Search among crystals that contain indium for a wanted mean nearest-neighbour distance

Of 12 crystals that contain indium, which reaches a mean nearest-neighbour distance of 2.469 Å (tolerance 0.030 Å)? Each candidate is calculated in turn with PBE+D4 in CP2K.

The mean atomic mass is already known for each candidate:

```
candidate          mean atomic mass (u)
In2SiO5 (Pnma)                     42.2
CaIn2AsP (P6_3mc)                  75.1
GaInO2 (R3m)                       54.1
Ga3InAs4 (Pmm2)                    78.0
InCuSe2 (I-42d)                    84.1
In4As2PN (I-4)                     81.8
InAs (Immm)                        94.9
AlIn2AsN2 (P3m1)                   59.9
AlInAs2 (R3m)                      72.9
InTe (R3m)                        121.2
In4TeSe2S (P3m1)                   97.1
InN (zinc blende)                  64.4
```

Earlier results for crystals that contain indium show that a higher mean atomic mass mostly goes with a larger mean nearest-neighbour distance. This guides the choice of the next candidate.

The first candidate, InTe, gives 2.827 Å. The result is too high. The next candidate is In4TeSe2S, with a lower mean atomic mass of 97.1 u. It gives 2.687 Å. A straight line through the last two results puts the target at a mean atomic mass of about 59.6 u. Nearest among those left: AlIn2AsN2 (59.9 u), giving 2.135 Å. A linear estimate through the last two points gives a mean atomic mass of about 82.4 u. Candidate In4As2PN (81.8 u) is nearest and gives 2.368 Å. Linear estimate from the last two results: mean atomic mass about 91.3 u. Closest remaining candidate InAs (94.9 u) gives 2.843 Å. Straight-line estimate: mean atomic mass 84.6 u. Next: InCuSe2, at 84.1 u. Result 2.467 Å. This crystal is the one sought. Search complete.